**Finding a crystal with a chosen surface energy among films with (10-10) faces**

In this example we had 10 films with (10-10) faces and wanted to find one with a surface energy of 2.118 J/m², within 0.080 J/m². We calculated the surface energy with PBEsol in VASP, one candidate at a time. The following table shows the mean nearest-neighbour distance for each candidate, taken from earlier calculations.

```
candidate,crystal structure,film,mean nearest-neighbour distance (Å)
Ni2P(10-10),P-62m,20.1 Å,2.22
Al2Cu(10-10),P-3m1,12.3 Å,2.48
ZrTaN2(10-10),P-3m1,10.4 Å,2.17
HfAlNi(10-10),P-62m,11.8 Å,2.51
Pb6SeS5(10-10),P-3m1,7.3 Å,2.72
ZrV2N3(10-10),P-3m1,10.4 Å,1.98
Cs2MgCdBr6(10-10),P-3m1,6.6 Å,2.86
YAuO2(10-10),P6_3/mmc,6.1 Å,2.04
Na2MgSn(10-10),P6_3/mmc,8.7 Å,2.97
Ti2CO(10-10),R-3m,4.3 Å,1.98
```

Our choice was guided by earlier results for films with (10-10) faces. In those, a larger mean nearest-neighbour distance had mostly come with a lower surface energy.

The first candidate was YAuO2(10-10), and its surface energy came out as 0.711 J/m².

Too low. We moved to a crystal with a smaller mean nearest-neighbour distance and chose ZrV2N3(10-10), at 1.98 Å. Its result was 2.145 J/m².

Since this matched the target of 2.118 J/m² closely enough, we had found the crystal we wanted.